The minimum direct gap of BaSrPt2O6 (P-6m2) should reach 1.941 eV, within 0.004 eV. The pressure needed for this is found from PBEsol calculations in VASP. Calculations are available only at the following settings: 0, 2.5, 5 and 7.5 GPa.

At 0 GPa, the first run yields 1.911 eV. Because the first setting lay at the limit of the range and the value came out too low, only one side is left to search. The run at 5 GPa gives 1.971 eV. A straight line through the two latest runs gives about 2.5 GPa. Rounded to the nearest setting, 2.5 GPa, the run yields 1.943 eV. The result meets the target of 1.941 eV within the tolerance, so no further run is needed. The search took three runs.